## Which of the crystals of two elements has the volume per atom we are after?

We have 16 crystals of two elements and want one whose volume per atom is 17.4 Å³, give or take 0.9 Å³. The volume per atom is calculated with the unnamed plane-wave code at the PBE level, one crystal at a time.

We can make use of the mean atomic mass, which is known for every candidate and given in this table.

| candidate | structure | mean atomic mass (u) |
|---|---|---|
| In6O | P4/mmm | 100.7 |
| GaBi | rock salt | 139.4 |
| Mg5Te2 | P4/mmm | 53.8 |
| InO2 | P4_2/nnm | 48.9 |
| Ga3N2 | R-3c | 47.4 |
| Ba2O | Pn-3m | 96.9 |
| C5N | F-43m | 12.3 |
| Zn3Br2 | P-3m1 | 71.2 |
| YPt4 | P-3m1 | 173.8 |
| BeC | Cmcm | 10.5 |
| Be2S | P-6m2 | 16.7 |
| Mo2C3 | P4/mmm | 45.6 |
| CdTe6 | R-3m | 125.4 |
| Ca2B3 | P-3m1 | 22.5 |
| Al4Cu | F-43m | 34.3 |
| TaF4 | Pbam | 51.4 |

A helpful pattern from earlier results on crystals of two elements is that a higher mean atomic mass usually comes with a larger volume per atom. We follow it when choosing.

We start with Ga3N2, whose volume per atom comes out as 16.4 Å³.

The result is below the target, so the next candidate should have a higher mean atomic mass. We choose Mg5Te2, with 53.8 u, and get 26.0 Å³.

We are above the target, so we go to InO2, whose mean atomic mass is lower at 48.9 u. This gives 15.8 Å³.

We are below the target, so we go to TaF4, whose mean atomic mass is higher at 51.4 u. This gives 17.4 Å³.

The result is near enough to 17.4 Å³, and this crystal is the one we wanted.